Adjustment of the volume per atom of MoTe2 (P2_1/m) by biaxial strain in the (001) plane

The question addressed here is what biaxial strain in the (001) plane gives MoTe2 (P2_1/m) a volume per atom of 25.1 Å³, within 0.1 Å³. It is answered by a sequence of LDA calculations in CP2K. Calculations are available only at the following settings: 0, +1, +2 and +3 %.

The initial setting is 0 %, and the corresponding result is 24.8 Å³.

So far the result is too low. It is known that stretching a crystal usually gives it more volume. The search therefore moves to +2 %, which yields 25.1 Å³.

This is close enough to the target of 25.1 Å³ to satisfy the tolerance. The search therefore ends, having required two runs.